Which number of layers gives ZnH2O2 (P-3m1) a band gap of 2.583 eV, within 0.006 eV? Runs with revPBE+D3(BJ) in CP2K settle it. Relaxation of the structures had been done earlier, with r2SCAN+D3(BJ). The available settings are 1, 2, 3 and 4 layers, and no others.

The run at 4 layers comes first and returns 2.601 eV. Since the first run, at an extreme setting, came out too high, the search can only move in one direction. 3 layers is next and yields 2.594 eV. Right direction, too small a step. The next run is further on, at 2 layers, and gives 2.579 eV. That meets the target 2.583 eV within the tolerance. Search complete after three runs.